### Biaxial strain in the (001) plane and the minimum optical phonon frequency of Zr2HfTiO8 (I-42m): locating a target value

We want the minimum optical phonon frequency of Zr2HfTiO8 (I-42m) to be 90.0 cm⁻¹, within 0.9 cm⁻¹. The question is which biaxial strain in the (001) plane gives this. Calculations with PBEsol in the unnamed plane-wave code answer it. The runs can be done at 0, +0.75, +1.5 and +2.25 %. No other settings are possible.

Start with 0 %. The calculation returns 100.8 cm⁻¹. Step 2. The value from the first run is too high. That run used an end setting, so all remaining settings lie on one side of it. We take +0.75 % next. The result is 96.5 cm⁻¹. The last step went the right way, but not far enough. So the next run is at +2.25 %, further on. It gives 82.3 cm⁻¹. The last two runs define a straight line. On it, the target lies at roughly +1.44 %. The closest setting we can use is +1.5 %, which gives 90.4 cm⁻¹. This value is close enough to the target of 90.0 cm⁻¹. The search stops here.